**Screening crystals with the rock-salt structure by density**

Which of these 14 crystals with the rock-salt structure has a density of 8.373 g/cm³, to within 0.400 g/cm³? We find out by calculating candidates one after another with PBE in VASP 6.6.1. Here is the known mean atomic mass for every candidate.

\begin{tabular}{lr}
\hline
candidate & mean atomic mass (u) \\
\hline
WSn & 151.28 \\
BaCr & 94.66 \\
SiN & 21.05 \\
LuSc & 109.96 \\
CoBi & 133.96 \\
BiTe & 168.29 \\
HfC & 95.25 \\
NbTe & 110.25 \\
TaPb & 194.07 \\
BaTe & 132.47 \\
LaH & 69.96 \\
SiB & 19.45 \\
PdBi & 157.70 \\
HfBr & 129.20 \\
\hline
\end{tabular}

Within crystals with the rock-salt structure, the density is mostly higher when the mean atomic mass is higher, based on earlier results. We lean on that here.

First up is HfBr, with a density of 9.928 g/cm³. Too high. Next is LuSc, whose mean atomic mass is lower at 109.96 u, and it gives 6.202 g/cm³. Linear estimate from the last two results: a mean atomic mass of about 121.17 u. Among the candidates left, NbTe is closest (110.25 u) and gives 7.981 g/cm³. The search is done, since this crystal is the match. Total: three runs.